Calculations with PBEsol in VASP are used to search 11 crystals of space group P6_3/mmc that contain carbon for a volume per atom of 12.65 Å³, within 0.10 Å³. One candidate is calculated at a time. Each candidate is listed below together with its known mean atomic mass.

```json
[
  {"candidate": "Ta4AlC3", "mean atomic mass (u)": 98},
  {"candidate": "Nb4InC3", "mean atomic mass (u)": 65},
  {"candidate": "Al3BC3", "mean atomic mass (u)": 18},
  {"candidate": "CrMoC2", "mean atomic mass (u)": 43},
  {"candidate": "AlMo4C3", "mean atomic mass (u)": 56},
  {"candidate": "HfV4C3", "mean atomic mass (u)": 52},
  {"candidate": "HfW3C2", "mean atomic mass (u)": 126},
  {"candidate": "V4ZnC3", "mean atomic mass (u)": 38},
  {"candidate": "Ti2InC", "mean atomic mass (u)": 56},
  {"candidate": "Nb4AlC3", "mean atomic mass (u)": 54},
  {"candidate": "Ta4SiC3", "mean atomic mass (u)": 98}
]
```

Previous results for crystals of space group P6_3/mmc that contain carbon suggest that a higher mean atomic mass is mostly accompanied by a larger volume per atom. The next candidate is chosen on this basis. The search begins with V4ZnC3. Its volume per atom is calculated as 10.17 Å³. With the result too low, a candidate with a higher mean atomic mass is selected, namely Ta4AlC3 at 98 u. It yields 12.63 Å³. The search is therefore complete, with this crystal as the result after two runs.